## GaAlSb2 (Cm): lattice parameter a as a function of share of Sb replaced by As

This entry seeks the share of Sb replaced by As at which GaAlSb2 (Cm) has a lattice parameter a of 7.61 Å. A deviation of 0.03 Å is accepted. The runs use PBE in the unnamed plane-wave code. Only the settings 0, 25, 50, 75 and 100 % are available for runs.

The first run, at 50 %, gives 7.32 Å. The result is too low. A second point is needed to find the direction. At 75 % the value is 7.17 Å. A straight line through the two latest points reaches the target at roughly 2 %. The setting 0 % comes closest. The run there gives 7.61 Å. This value counts as a match for the target of 7.61 Å. The search ends here.